# Finding the pressure that gives BaClF (half-Heusler) the wanted mean nearest-neighbour distance

The goal is a mean nearest-neighbour distance of 2.9095 Å for BaClF (half-Heusler), within 0.0060 Å. We vary the pressure and calculate each setting with LDA in GPAW 26.7.0. Only 0, 2, 4 and 8 GPa are available as settings for the runs.

We start at 4 GPa and get 2.8404 Å.
So far the result is too low. We know that pressure usually brings the atoms closer together, so the next run uses 0 GPa and gives 2.9097 Å.
The result falls within the tolerance, and we stop after two runs.
Exactly 2.9095 Å would come at about 0.01 GPa, by interpolation between the runs.